The target is a lattice parameter c of 7.747 Å for AlIn2N3 (P-3m1), to within 0.008 Å. Runs with r2SCAN in VASP at different values of the pressure are used to locate it. We were able to run the calculations at 0, 2, 4 and 8 GPa, and at no other settings.

At 4 GPa, the starting point, the result is 7.762 Å.

With the value too high, the choice of the next setting follows from the fact that pressure usually shortens the lattice parameters. Accordingly, 8 GPa is tried next, and it yields 7.720 Å. The search ends without a setting inside the tolerance. The target of 7.747 Å falls between the results for 4 GPa and 8 GPa, which are adjacent among the available settings, yet both miss it. 4 GPa comes closest, with 7.762 Å. Interpolating linearly between the two gives an estimate of about 5.4 GPa.